Tuning the strain normal to the plane of Ta3AlC2 (P6_3/mmc) by biaxial strain in the (10-10) plane

Which biaxial strain in the (10-10) plane gives Ta3AlC2 (P6_3/mmc) a strain normal to the plane of 0.80 %, to within 0.20 %? Calculations with SevenNet-0 in SevenNet 0.13.0 are used to find out. Consider only -1.5, -0.75, +0.75 and +1.5 %, since runs at any other setting are not possible here.

Start with −1.5 %. The result is 1.80 %. With the value too high, the next setting is chosen on the side indicated by the fact that a crystal that is stretched in a plane usually gets thinner across it. This is −0.75 %, and the result is 0.87 %. The value is accepted. In total, two runs were made.